**Biaxial strain in the (010) plane and the minimum direct gap of YScTa2O8 (P2)**

The task is to find the biaxial strain in the (010) plane at which the minimum direct gap of YScTa2O8 (P2) reaches 4.130 eV, within 0.006 eV. LDA calculations in VASP provide the answer. A prior r2SCAN relaxation fixes the structures used here. The available runs cover -0.75, 0, +0.75 and +1.5 % and no settings in between.

At 0 %, the first run yields 4.107 eV.

Too low. Since one point does not fix the direction, a second run at +0.75 % follows and yields 4.063 eV.

That moves away from the target, so we switch to -0.75 % on the other side and get 4.132 eV.

That result meets the tolerance, and the search ends after three runs.

Interpolating the results gives about -0.690 % for exactly 4.130 eV.